Tuning the band gap of WMoS4 (R3m) by changing the strain along [11-20] under uniaxial stress

For WMoS4 (R3m), we looked for the strain along [11-20] under uniaxial stress at which the band gap was 0.819 eV, give or take 0.003 eV. We ran PBE+D3(BJ) in VASP 6.6.1 at one setting after another. We could only run calculations at 0, +1, +2 and +3 %, so we limited the search to these settings.

Our first run was at +2 %. It gave 0.750 eV. Too low. One run did not tell us the direction, so we made a second one at 0 % and got 0.827 eV. The runs at 0 % and +2 % bracketed the target. We picked +1 % between them and got 0.812 eV. The search finished with no match. Between the neighbouring settings 0 % and +1 % the result passed through the target of 0.819 eV, but neither run came within the tolerance. The closer of the two was +1 %, which gave 0.812 eV. A straight line through both results reached the target at about +0.5 %.